I wanted to find, among 11 crystals that contain lanthanum, one with a formation energy of -3.334 eV/atom give or take 0.100 eV/atom. Each candidate was calculated in turn with PBE in the unnamed code.

The table below lists the mean nearest-neighbour distance of every candidate, as known from earlier calculations.

```
candidate         mean nearest-neighbour distance (Å)
La4CoPdO8 (C2/m)                                 2.15
CsLaZnTe3 (Cmcm)                                 3.00
LaLuO3 (I4/mcm)                                  2.24
LiLaSO (P4/nmm)                                  2.41
LaYAl2O6 (R32)                                   2.00
La2ScFeO6 (R-3)                                  2.11
La2AsClF2 (P4mm)                                 2.70
NaLaSO (P4/nmm)                                  2.57
La7Pt3 (P6_3mc)                                  2.98
LaAl3Hg (I4mm)                                   2.77
LaWSb3 (Pbcm)                                    2.92
```

I chose the next candidate using a trend from earlier results: for crystals that contain lanthanum, a larger mean nearest-neighbour distance mostly means a higher formation energy.

The first candidate is CsLaZnTe3, and its formation energy comes out as -1.167 eV/atom. This is too high, so a crystal with a smaller mean nearest-neighbour distance is next: LiLaSO, with 2.41 Å. It gives -2.478 eV/atom. Linearly, the last two results point to a mean nearest-neighbour distance of about 2.02 Å. The nearest remaining crystal is LaYAl2O6 with 2.00 Å. It comes out at -3.258 eV/atom. This is the one, and the search ends here.